Mean nearest-neighbour distance of LaNi5 (P6/mmm) as a function of share of Ni replaced by Pd

For LaNi5 (P6/mmm), we look for the share of Ni replaced by Pd that gives a mean nearest-neighbour distance of 2.634 Å within 0.010 Å. The mean nearest-neighbour distance is calculated with r2SCAN, using VASP 6.6.1. For this question, the set of allowed settings is fixed: 0, 20, 60, 80 and 100 %.

Run 1 is at 20 % and gives 2.515 Å. This is too low. One run does not show which direction to go, so a second run is made at 0 %. It gives 2.506 Å. Since the result moved the wrong way, we change direction and run at 60 %. The result is 2.637 Å. This result is within the tolerance, and the search ends after three runs.